The density of WMoN (I4_1md) as a function of strain along [110] under uniaxial stress

At which strain along [110] under uniaxial stress does the density of WMoN (I4_1md) come to 13.317 g/cm³, within 0.010 g/cm³? I answered this with PBE calculations in CP2K. The available settings are -2, -1, 0, +1 and +2 %. No runs are possible between or beyond these values.

The first run, at 0 %, gave 13.393 g/cm³. At this point the result was too high. It is known that stretching a crystal usually lowers its density, and that told me which side to search on. The next setting was +2 %, with a result of 13.293 g/cm³. The target is enclosed by the results at 0 % and +2 %, so the next run was at +1 %. That gave 13.344 g/cm³. No setting met the tolerance. The target of 13.317 g/cm³ lies between the results for +1 % and +2 %, which are neighbouring settings, but neither result is close enough. The closer of the two is +2 %, at 13.293 g/cm³. A straight line between the two results reaches the target at about +1.5 %.